One candidate at a time, MS2 runs in VASP 6.6.1 look for a crystal among 13 crystals that contain aluminium with a formation energy of −1.019 eV/atom, within 0.070 eV/atom.

Below, the mean atomic mass of each candidate, known in advance.

```
candidate,mean atomic mass (u)
GaAlN2 (R3m),31
TaAl3Ni2 (P4/mmm),63
AlInAsN (R3m),58
YSc3AlN5 (Cm),32
Ta2AlC (P6_3/mmc),100
AlGaO3 (cubic perovskite),29
AlCuRu (half-Heusler),64
Al2BSb2As (P3m1),64
MnAl (P4/mmm),41
Al2Ga2AsP3 (Amm2),45
AlTc2 (I4/mmm),74
Y2AlInN4 (I-4m2),47
AlGaAsP (R3m),51
```

For crystals that contain aluminium, earlier results suggest that the formation energy is mostly higher where the mean atomic mass is higher, so the choice follows the mean atomic mass. First up is AlTc2, at −0.422 eV/atom. The result is too high. Next comes AlGaAsP, whose mean atomic mass is lower (51 u). It gives −0.513 eV/atom. To come down, the next choice is GaAlN2, whose mean atomic mass of 31 u is lower. It gives −1.058 eV/atom. This is the crystal that was wanted, and the search ends.